## KNbO3 (cubic perovskite): pressure against biaxial strain in the plane normal to [001]

Goal: the biaxial strain in the plane normal to [001] where KNbO3 (cubic perovskite)'s pressure comes to 3.40 GPa, within 0.40 GPa. Calculations are done with r2SCAN in the unnamed code. Runs are possible only at -0.99, -0.15, +0.66 and +1.98 %.

The first run is at -0.15 %. It gives 0.48 GPa. At this point the value is too low. The next setting follows from a known fact: stretching a crystal lowers the pressure in it. So we take -0.99 %. This gives 3.32 GPa. This is within the tolerance. The search ends.